### Search among crystals that contain yttrium for a given effective electron mass

The aim is to find which of 12 crystals that contain yttrium has an effective electron mass of 0.39 mₑ, within 0.04 mₑ. The effective electron mass is calculated with PBEsol in VASP 6.6.1, one candidate at a time. Earlier calculations provide the band gaps below for the candidates.

| candidate | structure | band gap (eV) |
|---|---|---|
| LuYSc2Ta4O16 | C2 | 3.743 |
| LaYAl2O6 | P-3m1 | 3.450 |
| LuYSiGeO7 | P1 | 4.297 |
| La2Y2ScAl3O12 | P-4 | 3.485 |
| K2YAuCl6 | Fm-3m | 2.063 |
| YGaO3 | R-3c | 4.078 |
| Y2Sc3Al2InN8 | Pm | 0.651 |
| BaY2HfO6 | R32 | 2.535 |
| Y3ScO6 | P3m1 | 3.647 |
| YInN2 | Pm | 0.981 |
| YScAl2N4 | P4/mmm | 0.366 |
| YGaIn2O6 | R3 | 2.138 |

Among crystals that contain yttrium, a larger band gap has mostly gone with a larger effective electron mass in earlier results. The search uses this as a guide.

1. First, YGaO3 is calculated: 0.51 mₑ.
2. To lower the result, LuYSc2Ta4O16 is chosen for its smaller band gap of 3.743 eV. It gives 1.41 mₑ.
3. The rule of thumb fails for LuYSc2Ta4O16, whose result moved away from the target. So the band gap alone does not determine the outcome. The search continues. Since the value exceeds the target, YScAl2N4 follows, with a smaller band gap (0.366 eV) and a result of 0.26 mₑ.
4. By a straight line through the two latest results, the target lies near a band gap of 0.748 eV. Y2Sc3Al2InN8, at 0.651 eV, is nearest and gives 0.33 mₑ.
5. Linear estimation from the last two results suggests a band gap near 0.895 eV. Among the remaining crystals, YInN2 with 0.981 eV is closest and gives 0.15 mₑ.
6. The result for YInN2 moved away from the target, against the rule of thumb, so the band gap does not decide alone. The search continues. To raise the result, K2YAuCl6 is chosen for its larger band gap of 2.063 eV. It gives 0.37 mₑ.

The result meets the target of 0.39 mₑ within tolerance, and the search ends with this crystal after six runs.